Among 16 crystals that contain arsenic, a crystal with a maximum zone-centre phonon frequency without LO shift of 324 cm⁻¹ (tolerance 20 cm⁻¹) was sought. Each candidate was calculated in turn with PBEsol in GPAW.

From earlier calculations, the bulk modulus was available for every candidate:

```
candidate   structure  bulk modulus (GPa)
ZnSnAsP          P3m1                62.2
KNa2As        Heusler                22.8
Al4As3P         I-42m                75.8
InB2Sb2As        Imm2                84.7
Al2InAsP2        P3m1                75.1
AlGa2As3        I-4m2                71.3
Ga2BiAs          P3m1                52.6
K4ZnAsP           R3m                17.8
Al3As2P          P3m1                76.8
Al3Sb2As         P3m1                58.5
Al4SbAs2P          Pm                69.4
AlBAsN            R3m               153.5
AlB2AsP2        I-4m2               123.9
K2Be2SbAs       P-6m2                37.2
AlIn4As3P2         C2                64.5
B3BiSbAs         P3m1               105.1
```

For crystals that contain arsenic, earlier results indicated that the maximum zone-centre phonon frequency without LO shift was mostly higher where the bulk modulus was higher. The search made use of this. A first calculation for Ga2BiAs returned 245 cm⁻¹. Too low. The next candidate, Al4SbAs2P, had a higher bulk modulus (69.4 GPa) and gave 402 cm⁻¹. Drawing a straight line through the last two points gave a bulk modulus of about 61.1 GPa. ZnSnAsP, with 62.2 GPa, was nearest among those left and yielded 322 cm⁻¹. This crystal satisfied the criterion, and the search was closed.